This search goes through 12 films that contain platinum to find one with a maximum atomic spin moment of 3.80 μB within 0.10 μB. The calculations use PBEsol in GPAW 26.7.0, one crystal at a time.

The table below gives the density of states near the Fermi level of the candidates, as obtained in earlier calculations.

| candidate | crystal structure | film | DOS within 0.2 eV of the Fermi level (states/eV per atom) |
|---|---|---|---|
| FeNiPt2(110) | Pmmm | 4.3 Å | 1.19 |
| Ni3Pt(111) | Cu3Au type | 8.3 Å | 1.63 |
| MnFe2Pt3(110) | – | 11 Å, Mn at the surface | 0.82 |
| Co4Pt2Rh3(001) | – | 12 Å, Pt at the surface | 1.45 |
| CoPt2Mo(110) | – | 8 Å, Mo at the surface | 1.00 |
| Ni2PdPt(001) | – | 9 Å, Pt at the surface | 1.49 |
| NiPt(110) | P4/mmm | 11.4 Å | 1.52 |
| MnCoNiPt(110) | Pmm2 | 6.4 Å | 1.16 |
| Ni2Ag3Pt3(111) | – | 9 Å, Pt at the surface | 1.21 |
| MnPtAs(110) | half-Heusler | 4.2 Å | 0.69 |
| Fe2Ni3Pt(110) | P4/mmm | 7.3 Å | 1.11 |
| CoPt(11-20) | WC type | 8.0 Å | 1.33 |

Among films that contain platinum, a higher density of states near the Fermi level has mostly gone together with a smaller maximum atomic spin moment in earlier results. The search uses this as a guide.

A first calculation, for Ni2PdPt(001), yields 0.83 μB. This is too low, so a crystal with a lower density of states near the Fermi level is next: MnFe2Pt3(110), whose density of states near the Fermi level is 0.82 states/eV per atom. It gives 3.76 μB. It matches the target of 3.80 μB within the tolerance, and the search stops after two runs.